There are 11 crystals that contain oxygen to choose from. We want a band gap of 1.23 eV, with a tolerance of 0.10 eV. SIESTA computes one candidate at a time with PBEsol+U. All structures had been relaxed with LDA before this step. Below, each candidate appears with its known mean atomic mass.

```
candidate,mean atomic mass (u)
TaSbO5 (Pm),55
Sr2HfTiO6 (I4/m),50
InPb2SbO6 (P4/mmm),75
Li2TaNbO6 (R3),38
CaTiSeO2 (Pmm2),40
MgV2O6 (C2/m),25
TaVO5 (Pm),45
MgVPO6 (Cm),22
MgP2O6 (C2/m),20
Li2TaVO6 (R3),34
Zr2HfTiO8 (Pmm2),45
```

For crystals that contain oxygen, mean atomic masses and band gaps mostly move in opposite directions in earlier results. So a higher mean atomic mass points to a smaller band gap. The choice follows this rule.

First candidate: InPb2SbO6, with a band gap of 0.65 eV.

Too low. The next candidate needs a lower mean atomic mass. We take TaSbO5, at 55 u. The result is 1.20 eV.

This crystal is the one we were looking for. The search ends.